Finding, among crystals that contain oxygen, a crystal that meets a required shear modulus

We seek, among 14 crystals that contain oxygen, a crystal with a shear modulus of 35.0 GPa to within 2.0 GPa. Each candidate is calculated in turn with SevenNet-l3i5, using SevenNet.

Earlier calculations provide the formation energy for every candidate, as collected below.

| candidate | structure | formation energy (eV/atom) |
|---|---|---|
| MgZn2CdSn2O8 | C2/m | -1.5485 |
| SiGeAs2O | Cc | -0.5112 |
| HfTi2Pb3O9 | Pmm2 | -2.3970 |
| Mg5Zn2O7 | R-3m | -2.3004 |
| MgZn3Ge4O12 | C2 | -1.7004 |
| ScZnInO4 | R3m | -2.1770 |
| KLaTa2O6 | P4/mmm | -2.7828 |
| Cd3CuSn2O8 | Pm | -1.1885 |
| BaSrRu2O6 | Amm2 | -1.6871 |
| ZnGa2In2CuO8 | Pm | -1.4736 |
| MgZn3Cd2O6 | R3 | -1.4650 |
| TaAsO | C2/m | -1.1641 |
| HfGeSn2O8 | Pm | -2.0206 |
| MgZn5O6 | Cm | -1.6406 |

Earlier results for crystals that contain oxygen show that those with a higher formation energy mostly have a lower shear modulus. This guides the choice among the candidates.

For the first candidate, HfGeSn2O8, the shear modulus is found to be 42.7 GPa. The value is above the target, and the next candidate is therefore MgZn3Ge4O12, whose formation energy of -1.7004 eV/atom is higher. Its result is 34.3 GPa. This meets the target 35.0 GPa within the tolerance, and the search among the crystals concludes after two runs.